Search among crystals of three elements for a target effective hole mass

The task is to find which of 8 crystals of three elements has an effective hole mass of 2.29 mₑ, within 0.08 mₑ. The effective hole mass is calculated for one candidate at a time, with BEEF-vdW in VASP 6.6.1. Earlier calculations give the band gap for every candidate. They are listed below.

```json
[
  {"candidate": "Sr2PbO4 (I4/mmm)", "band gap (eV)": 1.2},
  {"candidate": "Al5Sb2As3 (Imm2)", "band gap (eV)": 0.9},
  {"candidate": "YGaO3 (cubic perovskite)", "band gap (eV)": 2.8},
  {"candidate": "HfSiS4 (I4_1/amd)", "band gap (eV)": 1.7},
  {"candidate": "ScAuTe2 (R-3m)", "band gap (eV)": 0.3},
  {"candidate": "La2Si2O7 (C2/m)", "band gap (eV)": 4.5},
  {"candidate": "Zn2TeSe (I-42d)", "band gap (eV)": 1.0},
  {"candidate": "Sr2SiO4 (I4/mmm)", "band gap (eV)": 4.2}
]
```

The choice of candidates is guided by earlier results. For crystals of three elements, those with a larger band gap mostly have a larger effective hole mass.

HfSiS4 is calculated first. It gives 1.05 mₑ.

Too low a value calls for a larger band gap. The next candidate is Sr2SiO4, at 4.2 eV. The result is 1.25 mₑ.

The value is below the target. The next candidate should have a larger band gap. La2Si2O7 has 4.5 eV, and it gives 2.48 mₑ.

The search ends without a match. The results so far place the wanted band gap between 4.2 eV and 4.5 eV. None of the untried candidates has a band gap in that range. The closest result is that of La2Si2O7, at 2.48 mₑ. The search used three runs in total.